### Matching the density of Al2Ga2InSb5 (Imm2) to a target value through the pressure

For Al2Ga2InSb5 (Imm2), the pressure giving a density of 5.28 g/cm³ (within 0.03 g/cm³) is determined by a series of PBEsol runs in VASP. Calculations are available for 0, 2, 4 and 6 GPa only.

Starting at 0 GPa, a value of 5.07 g/cm³ is obtained. So far the value is too low. 4 GPa is tried next, since pressure raises the density. It gives 5.42 g/cm³.

The target is estimated at about 2.4 GPa by a straight line through the last two points. A run at 2 GPa, the nearest available setting, gives 5.26 g/cm³. This is within the tolerance, and the search is ended.